The elastic constant C33 of crystals of space group R-3m and the search for a specified value

This search examines 15 crystals of space group R-3m for an elastic constant C33 of 147 GPa, with a tolerance of 10 GPa. Each candidate is calculated individually with SevenNet-l3i5+D3(BJ), using SevenNet 0.13.0.

The candidates and their formation energy, as known from earlier calculations, are given in the table below.

| candidate | formation energy (eV/atom) |
|---|---|
| Ba2HgB2O6 | -2.3167 |
| Zr3Hf2O10 | -3.4339 |
| Sb2S3 | -0.3572 |
| RbN3 | -0.2742 |
| Bi2Te3 | -0.2500 |
| Zr3HfS8 | -1.6394 |
| KN3 | -0.2862 |
| Sc4AlN5 | -1.9294 |
| Sc2Te3 | -1.2134 |
| BiSbTeSe2 | -0.2664 |
| Sc3Zn2AlO8 | -2.8667 |
| NaN3 | -0.2335 |
| Cs2CdS2O6 | -1.6143 |
| HfGe5N8 | -0.3251 |
| Sr2NF | -2.0163 |

Since earlier results for crystals of space group R-3m show a lower elastic constant C33 mostly where the formation energy is higher, the candidates are chosen with this in view. BiSbTeSe2 is calculated first. Its elastic constant C33 is 32 GPa. As the result falls short of the target, the next candidate should have a lower formation energy. Sc2Te3, at -1.2134 eV/atom, is chosen and yields 46 GPa. This is too low, so a crystal with a lower formation energy is taken next. The choice is Sr2NF, with a formation energy of -2.0163 eV/atom, and it gives 86 GPa. According to a linear estimate based on the last two results, the target corresponds to a formation energy of about -3.2407 eV/atom. Zr3Hf2O10, at -3.4339 eV/atom, is the closest candidate remaining and gives 331 GPa. The last two results, joined by a straight line, point to a formation energy of about -2.3693 eV/atom. Calculation for the nearest remaining candidate, Ba2HgB2O6 with -2.3167 eV/atom, returns 88 GPa. A straight line through the last two results puts the target at a formation energy of about -2.5880 eV/atom. Of the remaining candidates, Sc3Zn2AlO8 comes closest, at -2.8667 eV/atom, and gives 273 GPa. On the basis of the results so far and the rule that guided the search, the wanted crystal should have a formation energy between -2.8667 eV/atom and -2.3167 eV/atom. None of the remaining untried candidates lies in that range, so the search ends here without a match. The closest result was that of Ba2HgB2O6, with 88 GPa.